**Which of the crystals that contain palladium meets the mean nearest-neighbour distance requirement**

This memo describes a search among 14 crystals that contain palladium for a crystal whose mean nearest-neighbour distance is 2.39 Å, within 0.02 Å. Each candidate is calculated in turn with PBEsol in VASP 6.6.1. Below is a table of the candidates and their known mean atomic mass.

| candidate | mean atomic mass (u) |
|---|---|
| Au2PdBi (P4/mmm) | 177.3 |
| Au3Pd3Ir4 (Pmmm) | 167.9 |
| Ni4AgPdSn2 (R3m) | 85.8 |
| FeCo2NiPd4 (Pm) | 82.3 |
| Sr2AuPd3Ge4 (C222) | 98.2 |
| PdSn (Pnma) | 112.6 |
| MgPd5P (P4/mmm) | 83.9 |
| CoNi5PdIrSi8 (Pm) | 54.7 |
| Fe7PdPt8 (Cmmm) | 128.6 |
| PdSeS (P2_1/c) | 72.5 |
| Co4Ni5Pd (P4/m) | 63.6 |
| Al3Pd2Pt2Ge (P1) | 94.6 |
| Cd7Pd3 (Im-3m) | 110.6 |
| CoNiPdPt (Pmmm) | 104.8 |

Earlier results for crystals that contain palladium show that those with a higher mean atomic mass mostly have a larger mean nearest-neighbour distance. This guides the choice of candidates. Starting with Ni4AgPdSn2, the calculated mean nearest-neighbour distance is 2.61 Å. The result is above the target. We therefore move to a crystal with a lower mean atomic mass, namely CoNi5PdIrSi8 (54.7 u), which gives 2.28 Å. From the last two results, a straight line reaches the target at a mean atomic mass of roughly 65.1 u. The remaining candidate closest to this is Co4Ni5Pd, at 63.6 u, and it gives 2.40 Å. With this result, the search for a crystal near 2.39 Å is complete.